The transverse speed of sound of 11 crystals that contain germanium is not yet known. One with 4.168 km/s, within 0.100 km/s, is wanted. They are calculated one at a time with SevenNet-l3i5 in SevenNet. The table below gives the mean nearest-neighbour distance of each candidate, taken from earlier calculations.

```
candidate	structure	mean nearest-neighbour distance (Å)
Si3GeSn2N8	Pm	1.80
Li2ZnGeSe2S2	Fmm2	2.35
Al2Ga2GeO8	Cm	1.84
Hf2SiGeO8	C222	1.88
TiTaSi2Ge2	F222	2.61
Ge5Te3SeS	Cm	2.67
Pt2SiGe3	Pn-3m	2.58
Si5GeSnC5	P3m1	1.95
SiGeSn2	R3m	2.61
CoIrSiGe	P2_1	2.33
CoW3Si6Ge2	C2/m	2.58
```

In crystals that contain germanium, mean nearest-neighbour distance and transverse speed of sound mostly move in opposite directions, according to earlier results. So a larger mean nearest-neighbour distance points to a lower transverse speed of sound. This guides the choice.

The search starts with Ge5Te3SeS. The result is 1.511 km/s. The result is below the target, so a crystal with a smaller mean nearest-neighbour distance comes next. This is Al2Ga2GeO8, with 1.84 Å. Its result is 4.139 km/s. The target is met by Al2Ga2GeO8, with 4.139 km/s, after two runs.